Adjustment of pressure to obtain a given electron mean free path at 300 K in Be (hcp)

This section determines the pressure at which the electron mean free path at 300 K of Be (hcp) reaches 66 nm, within 1 nm. The question is answered by calculations with PBEsol in the unnamed code. Only the settings 0, 2.5, 5 and 10 GPa are accessible to calculation.

A first calculation is carried out at 0 GPa and returns 63 nm. The search began at the edge of the range of settings, where the computed value proved too low. All remaining candidates lie on a single side, and among them 5 GPa is examined next, with a result of 70 nm.

According to a linear estimate from the last two runs, the target lies at about 2.1 GPa. The calculation is carried out at 2.5 GPa, the nearest available setting, and produces 66 nm. The target is thereby reached within the tolerance, and the search closes after three runs.